# Finding a crystal with a set mean nearest-neighbour distance among crystals of three elements

Among 10 crystals of three elements, the aim was a mean nearest-neighbour distance of 2.18 Å to within 0.04 Å. Each candidate was calculated in turn with PBE in GPAW 26.7.0. For guidance, the mean atomic mass was already available for every candidate, as listed.

| candidate | mean atomic mass (u) |
|---|---|
| SiGeSn2 (Imm2) | 85 |
| TiPtSi (F222) | 90 |
| NbBiTe2 (P-3m1) | 139 |
| GeSiC2 (R3m) | 31 |
| Ga2InSb3 (P6_3mc) | 103 |
| Fe3PO7 (R3m) | 28 |
| HfTi2C3 (C2/m) | 52 |
| TaNbP2 (P4/mmm) | 84 |
| ZrCuP (P-62m) | 62 |
| ZrSiC2 (P6_3mc) | 36 |

We relied on a trend seen earlier for crystals of three elements, where those with a higher mean atomic mass mostly also had a larger mean nearest-neighbour distance.

The mean nearest-neighbour distance of Ga2InSb3, the first candidate, was 2.72 Å. The value exceeded the target, so we moved to a lower mean atomic mass and took HfTi2C3 (52 u), which gave 2.19 Å. With this result the crystal was identified, and the search was complete.